This page records a search for the biaxial strain in the (010) plane that brings the minimum direct gap of WGeO4 (Pnna) to 2.36 eV (tolerance 0.02 eV), using HSE06@PBE in GPAW 26.7.0. All structures come from an earlier relaxation with r2SCAN. Runs are possible at -1, -0.5, 0, +0.5 and +1 % and at no other settings.

First run: −0.5 %, result 2.28 eV.

The value is below the target. To see which direction raises it, I ran +0.5 % next and got 2.45 eV.

Drawing a straight line through the last two results puts the target near −0.03 %. So next is 0 %, giving 2.36 eV.

That is close enough to 2.36 eV, so I ended the search here.